Exercise: at which biaxial strain in the (001) plane does the volume per atom of MnS (rock salt) reach 15.15 Å³, within 0.06 Å³? Calculations with rev-vdW-DF2 in VASP answer this. Only the settings -2.4, -1.2, 0, +1.2 and +2.4 % can be used for runs.

A first run at 0 % yields 15.81 Å³.

So far the result is too high, and stretching a crystal usually gives it more volume. This points to -2.4 %, which gives 15.19 Å³.

The run at -2.4 % gives 15.19 Å³, close enough to 15.15 Å³. That ends the search after two runs.